Calculations with MS2, carried out in GPAW for one candidate after another, are used to find which of 13 crystals that contain indium has a volume per atom of 16.404 Å³ within 0.700 Å³.

The following table gives the mean atomic mass, known already, for all candidates.

| candidate | mean atomic mass (u) |
|---|---|
| In2Ag2Au (Aea2) | 128 |
| InP (zinc blende) | 73 |
| AlIn3SbAs3 (P3m1) | 90 |
| InN (rock salt) | 64 |
| GaInN2 (P3m1) | 53 |
| InN (WC type) | 64 |
| Be2InN2Cl (P-6m2) | 33 |
| InBi (P4/nmm) | 162 |
| ScIn3N4 (P-43m) | 56 |
| GaInSb2 (P-4m2) | 107 |
| GaIn2AsP2 (Imm2) | 73 |
| GaIn2BP4 (P-4m2) | 54 |
| Al2InAsP2 (P3m1) | 51 |

Within crystals that contain indium, earlier results show the volume per atom mostly rising as the mean atomic mass does, so that a higher mean atomic mass points to a larger volume per atom. This guides the selection. A first calculation, for GaIn2AsP2, yields a volume per atom of 24.675 Å³. Being too high, the value points to a lower mean atomic mass. Accordingly, Al2InAsP2 (51 u) is calculated next, giving 22.826 Å³. Above the target as it is, this result calls for a crystal with a lower mean atomic mass. The choice falls on Be2InN2Cl, with 33 u, which gives 11.072 Å³. In this case the search yields no crystal that meets the requirement. According to the calculations and the rule that directed the choice of candidates, the mean atomic mass sought lies between 33 u and 51 u. None of the untried crystals has a value there. The closest of the results, 11.072 Å³, was obtained for Be2InN2Cl in the course of three runs.